## Finding the pressure that gives GaIn3Se3S (P3m1) the wanted band gap

Using PBE+D3(BJ) in VASP 6.6.1, I searched for the pressure at which the band gap of GaIn3Se3S (P3m1) equals 0.75 eV, within a tolerance of 0.02 eV. Runs are possible only at the following settings: 0, 2, 4 and 8 GPa.

The first run, at 0 GPa, gave 0.41 eV. 4 GPa was tried next, because the first run, made at the end of the range of settings, gave a value that was too low and left candidates on one side only. It gave 0.59 eV. The last two runs, joined by a straight line, suggest about 7.6 GPa. At 8 GPa, the nearest setting available, the result was 0.76 eV. With this result the target is met within the tolerance, after three runs.